### Selection of a crystal by effective electron mass from crystals of two elements

This search looked for a crystal among 12 crystals of two elements whose effective electron mass came to 0.621 mₑ within 0.020 mₑ, calculating each candidate in turn with LDA in SIESTA 5.4.2.

Before the search, the band gap of each candidate was known from earlier calculations. The values were these.

```
candidate    structure  band gap (eV)
CO2           P6_3/mmc           4.79
HfO2          P4_2/nmc           4.49
MgS               Cmcm           2.34
CdTe       zinc blende           0.71
Si3N4            I-43d           3.87
GaP               R-3m           0.75
BN                Fmm2           3.01
WO3             P6/mmm           0.44
AlAs       zinc blende           1.41
SnO2          P6_3/mmc           1.17
Ga2O3             R-3c           2.80
Li3N            P6/mmm           1.19
```

For crystals of two elements, earlier results showed that the effective electron mass was mostly larger where the band gap was larger. The search made use of this.

1. The first candidate, CO2, gave an effective electron mass of 1.361 mₑ.
2. A result that high called for a smaller band gap. The next candidate, AlAs, with a band gap of 1.41 eV, gave 0.307 mₑ.
3. A straight line through the last two results put the target at a band gap of about 2.42 eV. Of the remaining candidates, MgS (2.34 eV) came nearest and gave 0.475 mₑ.
4. The linear estimate from the last two results pointed to a band gap of about 3.15 eV, and BN, whose band gap was 3.01 eV, came closest of the remaining crystals. It gave 0.454 mₑ.
5. The result for BN moved away from the target, against the rule of thumb, so the band gap was not all that counted. The search went on. A result that low called for a larger band gap. The next candidate, Si3N4, with a band gap of 3.87 eV, gave 0.611 mₑ.

With this result, the crystal that had been sought was found after five runs.